Log: screening crystals that contain aluminium by effective electron mass

I am searching 11 crystals that contain aluminium for an effective electron mass of 0.45 mₑ, within 0.03 mₑ, calculating one candidate at a time with PBE in GPAW. Earlier calculations give the following band gaps for the candidates:

| candidate | structure | band gap (eV) |
|---|---|---|
| Al4AsP3O16 | I-4 | 4.83 |
| LaScAlBiO6 | R3 | 2.43 |
| LaAl2SbO6 | R3 | 3.26 |
| Al8Sb3As5 | Cm | 0.67 |
| Al4In2As3P3 | Cm | 1.20 |
| Al2InAsP2 | Imm2 | 1.27 |
| ScAlInN3 | Cm | 1.77 |
| SrHfAl2O6 | R32 | 3.63 |
| CaHfAl2O6 | R32 | 3.81 |
| AlAgTe2 | I-42d | 1.04 |
| LuAl2BiO6 | R3 | 2.99 |

Previous results for crystals that contain aluminium link a larger band gap with a larger effective electron mass in most cases, and I choose the next candidate with that in mind. For SrHfAl2O6, the first candidate, the result is 0.63 mₑ. The result is above the target, so I picked LuAl2BiO6, with a smaller band gap of 2.99 eV. Result: 0.46 mₑ. This is within tolerance, so the search ends here after two runs.